The aim of this experiment is to find the pressure at which HfTi2Pb3O9 (Cmmm) has a lattice parameter c of 3.9869 Å, with a tolerance of 0.0040 Å. The runs use PBEsol in the unnamed plane-wave code. We can perform runs at 0, 3, 6 and 12 GPa, but at no other settings.

At 0 GPa, the starting point, the calculation gives 4.0096 Å. So far the result is too high. It is known that pressure usually shortens the lattice parameters. The search therefore continues with 6 GPa, and the calculation returns 3.9693 Å. The last two runs, joined by a straight line, point to roughly 3.4 GPa. The closest setting that can be used is 3 GPa, and it yields 3.9888 Å. The result lies close enough to the target of 3.9869 Å, and the search stops after three runs.